## Looking through crystals of three elements for the right band gap

Here is how I searched 14 crystals of three elements for a band gap of 3.161 eV, to within 0.200 eV. Each candidate was calculated separately with HSE03 in the unnamed plane-wave code. The structures themselves come from an earlier relaxation with PBE. The mean atomic mass is already known for every candidate, and I list it below.

| candidate | structure | mean atomic mass (u) |
|---|---|---|
| NaNbO3 | R-3 | 32.8 |
| TlBiTe2 | R-3m | 167.1 |
| GaInN2 | Pna2_1 | 53.1 |
| GaBP2 | P3m1 | 35.6 |
| Al2In3N5 | R3m | 46.8 |
| GeSn3O8 | C2/m | 46.4 |
| Zr3Sn3N8 | Imm2 | 53.0 |
| BaLi2Si4 | Ima2 | 37.6 |
| InAu7O4 | C2/m | 129.8 |
| ZrTi3O8 | P2/m | 30.2 |
| Cs2MoCl6 | Fm-3m | 63.8 |
| SnSiO4 | I-4 | 35.1 |
| ScGa3O6 | Cm | 35.0 |
| In2PN | R3m | 68.7 |

For crystals of three elements, previous results suggest that a higher mean atomic mass tends to mean a smaller band gap, and I picked candidates accordingly. First up was Al2In3N5, at 1.210 eV. That was too low. I tried ZrTi3O8 next, with a mean atomic mass of 30.2 u, which is lower, and found 3.208 eV. So this is the crystal I was looking for, and I stopped after two runs.